The lattice parameter a of Hf3WO8 (P-4m2) is to be brought to 3.5866 Å, within 0.0010 Å. The required share of Hf replaced by Zr is found by runs with PET-OMat-S, done in UPET. Available settings: 0, 33.3, 66.7 and 100 %. No other settings can be run.

At 66.7 %, a first value of 3.6030 Å is obtained. This result is too high. To find the direction, a second run is needed. At 33.3 %, it gives 3.5949 Å. The target is approached but not reached. A run further on, at 0 %, gives 3.5869 Å. The tolerance is met, so no further runs are needed.

The runs are collected in the table below. They are given in the order in which they were carried out.

| share replaced (%) | a (Å) |
|---|---|
| 66.7 | 3.6030 |
| 33.3 | 3.5949 |
| 0 | 3.5869 |